Search among films with (11-20) faces for a wanted ionisation energy

Among 11 films with (11-20) faces, we looked for a crystal with an ionisation energy of 7.991 eV, within 0.100 eV. Each candidate was calculated separately with PBE0@PBE in GPAW 26.7.0. Structural relaxation had been carried out earlier with PBE, and the relaxed structures were used as given. Earlier calculations had given the band gap for every candidate. The values were as follows.

| candidate | crystal structure | film | band gap (eV) |
|---|---|---|---|
| Cd2TeSe(11-20) | P3m1 | 4.5 Å | 3.59 |
| MgZnSeS(11-20) | P3m1 | 8.1 Å | 4.30 |
| Na2TaNbO6(11-20) | R-3 | 11.1 Å | 5.37 |
| CaCd2As2(11-20) | P-3m1 | 8.9 Å | 1.51 |
| MgPbSeS(11-20) | R3m | 8.1 Å | 3.33 |
| MgCdTe2(11-20) | R3m | 13.9 Å | 3.03 |
| LaYO3(11-20) | P3m1 | 5.7 Å | 4.55 |
| SrCaTeS(11-20) | R3m | 6.6 Å | 2.83 |
| AlGaO3(11-20) | R-3 | 7.4 Å | 4.69 |
| Si5Ge(11-20) | P3m1 | 7.8 Å, H-capped | 2.51 |
| YAlO3(11-20) | R-3c | 8.0 Å | 6.25 |

Earlier results for films with (11-20) faces showed that those with a larger band gap mostly had a higher ionisation energy, and this guided the choice of candidates.

The search began with SrCaTeS(11-20). Its ionisation energy was calculated as 4.953 eV. The value fell short of the target, so the search turned to a crystal with a larger band gap, YAlO3(11-20) at 6.25 eV. The result was 8.048 eV. This crystal met the requirement, and no further candidates were checked.